Among 8 crystals of space group Cmcm that contain oxygen, we searched for one with an effective electron mass of 0.8 mₑ, within 0.1 mₑ, calculating one candidate at a time with SIESTA at the PBEsol level.

Table entries below give the band gap of each candidate as known from earlier calculations.

```
candidate  band gap (eV)
RbClO4               5.5
SrAgPO4              2.0
LiClO4               5.9
ZnGe2O5              1.4
MgAgPO4              1.9
NaHO                 2.9
CaAgPO4              2.0
MgSn2O5              1.6
```

Among crystals of space group Cmcm that contain oxygen, a larger band gap has mostly gone with a larger effective electron mass in earlier results, and the choice of candidates is guided by this.

1. The search starts with SrAgPO4, which yields an effective electron mass of 0.4 mₑ.
2. With the result below the target, we turned to LiClO4, whose band gap of 5.9 eV is larger, and found 0.8 mₑ.

With this result, the search has found the crystal it was looking for, after two runs.